To find out which strain along the line at right angles to a shortest lattice vector under uniaxial stress gives W2Mo2Se3S5 (single layer) a minimum direct gap of 1.55 eV, within 0.01 eV, we carry out a series of MS2 calculations in VASP. These calculations start from structures previously relaxed with r2SCAN. Calculations are available only at the following settings: 0, +1.2, +2.4 and +3.6 %.

Starting at 0 %, the result is 1.65 eV. Starting at the limit of the range, the first run gave too high a value. The remaining settings all lie on one side of it. Of these, +1.2 % comes next. Its run gives 1.60 eV. From a linear estimate based on the last two runs, the target should be reached near +2.4 %. The closest setting we can use is +2.4 %, and it yields 1.55 eV. This is within the tolerance, so the search ends here after three runs.